Selecting among crystals of space group R3 that contain oxygen by band gap

Goal: a band gap of 0.928 eV, within 0.090 eV, among 12 crystals of space group R3 that contain oxygen. Candidates are run singly with PBE+D3(BJ) in VASP 6.6.1. Earlier calculations give the mean nearest-neighbour distance for each candidate:

| candidate | mean nearest-neighbour distance (Å) |
|---|---|
| MgTeO | 2.107 |
| MgCdGeSnO6 | 1.989 |
| MgSeO | 1.985 |
| AlGa3O6 | 1.915 |
| SnSb2O6 | 2.047 |
| ZnCdP2O6 | 1.681 |
| GaIn3O6 | 2.064 |
| Cd2GeSnO6 | 2.004 |
| CdPO3 | 1.699 |
| PbSb2O6 | 2.065 |
| AlGaBi2O6 | 2.006 |
| AlIn3O6 | 2.003 |

Earlier results for crystals of space group R3 that contain oxygen mostly pair a larger mean nearest-neighbour distance with a smaller band gap. The next candidate is chosen on that basis.

Starting with AlGa3O6, the calculated band gap is 3.177 eV. The value is too high. MgTeO, whose mean nearest-neighbour distance is larger at 2.107 Å, gives 0.410 eV. The last two results, joined by a straight line, point to a mean nearest-neighbour distance of about 2.071 Å. Next is PbSb2O6 (2.065 Å): 0.950 eV. That meets the target within the tolerance. This crystal is the one sought, and the search ends here.